Finding the biaxial strain in the (110) plane at which Sr2SnO4 (I4/mmm) reaches a target density

At what biaxial strain in the (110) plane does Sr2SnO4 (I4/mmm) reach a density of 5.58 g/cm³, within 0.01 g/cm³? Calculations with r2SCAN in VASP can answer that, as follows. Runs can be set up at -1.6, -0.8, 0, +0.8 and +1.6 %, but not at any setting other than these.

Starting at 0 %, the calculation gives 5.69 g/cm³. So far the result is too high, and because stretching a crystal usually lowers its density, the search moves to +0.8 %. That run gives 5.63 g/cm³.

Drawing a straight line through the last two points puts the target near +1.47 %. I used +1.6 %, the closest available setting, and got 5.58 g/cm³. That is within tolerance of the target, so the search stops here.